# The biaxial strain in the (0001) plane at which Na3LiS4 (P3m1) attains a chosen density

The aim here is to find the biaxial strain in the (0001) plane at which Na3LiS4 (P3m1) has a density of 2.219 g/cm³ to within 0.007 g/cm³. We address this with LDA in VASP. Runs are available at -2, -1, 0, +1 and +2 % and at no other settings.

Our first calculation was done at 0 %. It yields 2.203 g/cm³. The value so far is too low. Since stretching a crystal usually lowers its density, the next run moved to -1 %, which gave 2.239 g/cm³. No available setting meets the tolerance. The target of 2.219 g/cm³ lies between the results for the neighbouring settings -1 % and 0 %, but neither is close enough. The nearer of the two is 0 %, at 2.203 g/cm³, and a straight line between the two results reaches the target at about -0.4 %.